# Worked example: a target density among crystals of three elements

Find, among 10 crystals of three elements, one with a density of 2.9 g/cm³ within 0.4 g/cm³. Each candidate is calculated in turn with r2SCAN+SOC in the unnamed code.

The table below lists the mean atomic mass of each candidate, known in advance.

```
candidate          mean atomic mass (u)
CoNiSi2 (Pmc2_1)                  43.45
SrGeF6 (Fm-3m)                    34.28
ZrW2N3 (I4/mmm)                   83.49
Sc2GaC (P6_3/mmc)                 42.91
WSnO5 (Pmc2_1)                    54.65
Y3Zn2Pd (P4/mmm)                  83.98
Ta3MoC4 (Pmmm)                    85.86
TiTaAl4 (Amm2)                    56.12
Li2AgBi (F-43m)                   82.68
TlAgSe2 (I-42d)                  117.55
```

Guide: in earlier results for crystals of three elements, the density is mostly higher where the mean atomic mass is higher.

First, ZrW2N3. Its density comes out as 12.9 g/cm³. Too high, so the next pick has a lower mean atomic mass: SrGeF6, 34.28 u, giving 3.1 g/cm³. This is the crystal sought, found after two runs.